### Looking through films with (100) faces that contain antimony for a target work function

We look for a crystal among 15 films with (100) faces that contain antimony whose work function is 2.035 eV, within 0.080 eV. The work function is calculated with PBE, using VASP, for one candidate after the other. We start from the mean nearest-neighbour distance of each candidate, which earlier calculations have already provided:

```
candidate       crystal structure                     film  mean nearest-neighbour distance (Å)
CoSbO4(100)                 I-4m2                    5.9 Å                                1.900
AlNi2Sb(100)               Pmn2_1                    5.8 Å                                2.455
SrCu2Sb2(100)              P4/nmm                    4.6 Å                                2.701
W3SbP2(100)                     –   9 Å, Sb at the surface                                2.530
In3BiSb2(100)                   –   7 Å, Sb at the surface                                3.132
PrSbTe(100)                P4/nmm                    4.4 Å                                3.034
Al2SnSb3(100)                   –   9 Å, Al at the surface                                3.037
Ni2PbSb3(100)                   –  10 Å, Pb at the surface                                2.516
InNi2Sb(100)               Pmn2_1                    3.8 Å                                2.395
Ga2SbAsP2(100)               Imm2                    7.8 Å                                2.465
CoSbS(100)                 Pmn2_1                    9.1 Å                                2.264
La2Sb(100)                 I4/mmm                    9.3 Å                                3.268
LaSbTe(100)                P4/nmm                   11.1 Å                                3.147
Ba2Sb(100)                 I4/mmm                    5.3 Å                                3.483
BiSbTe3(100)                 Immm                    6.8 Å                                3.030
```

In earlier results for films with (100) faces that contain antimony, the mean nearest-neighbour distance and the work function mostly move in opposite directions, so a larger mean nearest-neighbour distance points to a smaller work function. This guides the choice. We begin with PrSbTe(100). Its work function comes out as 4.878 eV. Since the result is above the target, we look for a larger mean nearest-neighbour distance. Ba2Sb(100), at 3.483 Å, gives 2.010 eV. With a result this close to 2.035 eV, this crystal is the answer, found after two runs.